We look for the biaxial strain in the (0001) plane that brings the volume per atom of ZrHfSe2S2 (P3m1) to 22.59 Å³, within 0.06 Å³, using LDA+SOC calculations in the unnamed code. Only the settings -1.2, 0, +1.2 and +2.4 % are available for runs.

The first run, at -1.2 %, gives 21.74 Å³. The result so far is too low. As stretching a crystal usually gives it more volume, the search moves to +1.2 %, which yields 22.60 Å³. The target 22.59 Å³ is met within the tolerance, and the search ends.